## A worked search: volume per atom across crystals of four elements

Which crystal should we pick? The candidates are 14 crystals of four elements. The goal is a volume per atom of 11.4 Å³, within 0.6 Å³. We compute the volume per atom of each candidate separately, with PET-OMat-S in UPET. The mean atomic mass needs no new calculation. Here are the known values for all candidates.

| candidate | mean atomic mass (u) |
|---|---|
| Ta2Nb2AsP3 (Pmm2) | 89.4 |
| MgZn2Cd3Te6 (P3m1) | 104.8 |
| K2ZrWO6 (P4/mmm) | 44.9 |
| Li2ScTaRh4 (R-3m) | 81.4 |
| Ti2Nb3CrN6 (P3m1) | 42.5 |
| KScZr2O6 (Amm2) | 36.2 |
| TiTaMoP3 (P3m1) | 69.6 |
| MnFe5CoNi (P4/mmm) | 56.5 |
| ZrVMnOs (F-43m) | 96.8 |
| AlGaInN3 (P4mm) | 42.3 |
| TaGaCd2As4 (Pmm2) | 96.9 |
| MnFeNi4Pt2 (P-4m2) | 92.0 |
| Li2ScTiRh4 (R-3m) | 64.8 |
| Zn5TeSeS3 (Imm2) | 63.0 |

In earlier results for crystals of four elements, mean atomic mass and volume per atom mostly rise together. So we pick candidates by their mean atomic mass. The first candidate is Li2ScTiRh4. Its volume per atom comes out at 14.2 Å³. Above the target, so the next candidate should have a lower mean atomic mass. MnFe5CoNi, at 56.5 u, gives 11.3 Å³. This crystal meets the target, 11.4 Å³, and we stop after two runs.